A target lattice parameter a among crystals of the Cu3Au type

Which of 13 crystals of the Cu3Au type has a lattice parameter a of 3.980 Å, within 0.050 Å? The lattice parameter a is calculated with PBEsol in GPAW, one candidate at a time. The candidates and their known mean atomic masses are as follows.

```
candidate  mean atomic mass (u)
BaPb3                    189.73
LiAg3                     82.64
RhIr3                    169.89
CaPb3                    165.42
AlCu3                     54.41
Ti3Ni                     50.57
Fe3Cu                     57.77
CdPt3                    174.41
CoIr3                    158.90
AgAu3                    174.69
Cu3Pt                     96.43
SrPb3                    177.30
Nb3Ga                     87.11
```

For crystals of the Cu3Au type, earlier results show that the lattice parameter a is mostly larger where the mean atomic mass is higher. This helps in choosing which candidate to try.

For a start, RhIr3 is taken. Its lattice parameter a is 3.818 Å. The result is below the target. A crystal with a higher mean atomic mass is next, BaPb3 at 189.73 u, and it gives 5.024 Å. A linear estimate through the last two points gives a mean atomic mass of about 172.56 u. The nearest candidate still untried is CdPt3, at 174.41 u, and it gives 3.977 Å. That settles it: this is the crystal that was looked for.